To find the biaxial strain in the (100) plane at which LuMnHg2 (P4/mmm) has a mean nearest-neighbour distance of 2.9238 Å (within 0.0009 Å), calculations were run with PBEsol using VASP. Calculations exist at -2, -1, 0, +1 and +2 %. Settings in between were not run.

A first run is made at 0 %. It gives 2.9156 Å. So far the value is too low. It is known that stretching a crystal usually moves its atoms apart. This points to +2 % as the next setting, and the run there gives 2.9256 Å. Since the results at 0 % and +2 % lie on either side of the target, a run is made at +1 % in between. The result is 2.9213 Å. The search stops here without a setting that fits. The neighbouring settings +1 % and +2 % give results on both sides of 2.9238 Å, but both are outside the tolerance. The closer of the two is +2 %, with 2.9256 Å. A straight line between them suggests about +1.6 % as the point where the target would be met.